Using PBE in GPAW, we look for the share of Se replaced by S at which ZrHfSe4 (single layer) has a lattice parameter a of 3.784 Å, give or take 0.006 Å. Calculations are available only at the following settings: 0, 37.5, 62.5, 75 and 100 %.

We start at 75 % and obtain 3.694 Å.

This is below the target, and one run does not show which way to go, so a second run is made at 100 %. It gives 3.666 Å.

Moving that way made things worse, so the next run is at 37.5 %, on the opposite side. It yields 3.739 Å.

Still short of the target after a step in the right direction, we go on to 0 %. The result is 3.784 Å.

This meets the target within the tolerance, and the search is complete after four runs.